Picking out one of the crystals that contain indium by its volume per atom

The question is which of 10 crystals that contain indium has a volume per atom of 37.7 Å³, within 0.8 Å³. The volume per atom is calculated for one candidate at a time with r2SCAN in the unnamed code.

The table below gives the mean atomic mass of each candidate, which is already available.

| candidate | mean atomic mass (u) |
|---|---|
| InNi (P6/mmm) | 87 |
| KInTe2 (I4/mcm) | 102 |
| InFeAgPd (F-43m) | 96 |
| LiMg2InS4 (I-42m) | 37 |
| Ba2YInTe5 (Cmc2_1) | 124 |
| Ga2In2As3P (R3m) | 78 |
| GaIn2Sn3 (I-4m2) | 109 |
| Al2Ga3InAs4P2 (Cm) | 62 |
| AlInO3 (R32) | 38 |
| InAgO (C2/m) | 80 |

In earlier results for crystals that contain indium, those with a higher mean atomic mass have mostly had a larger volume per atom as well, and this guides the choice here.

First up is Al2Ga3InAs4P2, with a result of 22.8 Å³. Being too low, this calls for a candidate with a mean atomic mass that is higher. GaIn2Sn3, at 109 u, gives 26.0 Å³. The value falls short, so the next choice is Ba2YInTe5, whose mean atomic mass of 124 u is higher. Its result is 37.2 Å³. This is the one we were after, which ends the search after three runs.